Data for crystals that contain zinc: locating a given effective electron mass

An effective electron mass of 0.40 mₑ, to within 0.01 mₑ, is sought among 10 crystals that contain zinc. Each candidate in turn is calculated with r2SCAN in VASP 6.6.1. For each candidate, the minimum direct gap is already known from previous calculations and is tabulated below.

<table>
<tr><th>candidate</th><th>structure</th><th>minimum direct gap (eV)</th></tr>
<tr><td>Na3LiZn2S4</td><td>Imm2</td><td>2.15</td></tr>
<tr><td>ZrZnCu2Se4</td><td>I-4</td><td>1.38</td></tr>
<tr><td>Hf2Zn2GeO8</td><td>C2/m</td><td>3.34</td></tr>
<tr><td>Zn2CdTeSe2</td><td>P3m1</td><td>0.30</td></tr>
<tr><td>Zn4TeSe3</td><td>P3m1</td><td>1.04</td></tr>
<tr><td>Na2Zn2O3</td><td>P2_1/c</td><td>1.57</td></tr>
<tr><td>Zn5Te4Se</td><td>I-4</td><td>1.75</td></tr>
<tr><td>MgZnSi2O6</td><td>C2/c</td><td>4.87</td></tr>
<tr><td>MgZn2O3</td><td>Cm</td><td>1.96</td></tr>
<tr><td>Na6ZnS4</td><td>P6_3mc</td><td>2.77</td></tr>
</table>

Earlier results for crystals that contain zinc show that those with a larger minimum direct gap mostly have a larger effective electron mass. This trend, which holds for crystals that contain zinc, guides the choice of candidates.

First, Na6ZnS4 is calculated, giving an effective electron mass of 0.30 mₑ.

Since the result falls short of the target, Hf2Zn2GeO8 is chosen next for its larger minimum direct gap of 3.34 eV. Its value is 0.40 mₑ.

This is the crystal sought, as its value is close enough to 0.40 mₑ.